### The shear strain between [0001] and [1-100] at which SiC (P6_3mc) reaches a target band gap

For SiC (P6_3mc), the shear strain between [0001] and [1-100] is to be found at which the band gap comes to 2.99 eV ± 0.01 eV. Each setting is calculated with RS-DDH in VASP. Before these calculations, the crystal structures had been relaxed with HSE06. The possible settings for a run are limited to 0, +1.5, +3 and +4.5 %, so the answer has to be found among these values.

Run 1 is made at 0 %. It gives 3.27 eV.

The value obtained at the extreme setting used first is too high. This leaves only the settings on one side to be examined, beginning with +1.5 %, for which the calculation gives 3.20 eV.

The direction was right and the step too short, so +4.5 % is tried next and yields 2.99 eV.

That is within the tolerance, and no further run is needed.